## TiTe (WC type): setting the mean nearest-neighbour distance by varying the share of Ti replaced by Hf

The question is at which share of Ti replaced by Hf the mean nearest-neighbour distance of TiTe (WC type) reaches 2.890 Å, within 0.007 Å. This is answered by calculations with PET-OMat-S in UPET 0.3.1. Only a fixed set of settings can be used for the runs, namely 0, 33.3, 50, 83.3 and 100 %.

A first calculation was made at 83.3 %, giving 2.870 Å. Because the value lies below the target and the direction is unknown after one run, a run at 100 % followed. It gives 2.904 Å. Neither 83.3 % nor 100 % gives a result within tolerance, although the target of 2.890 Å lies between them and no setting exists in between. The nearer of the two is 100 %, at 2.904 Å. Interpolating linearly, the target would be reached at about 93 %.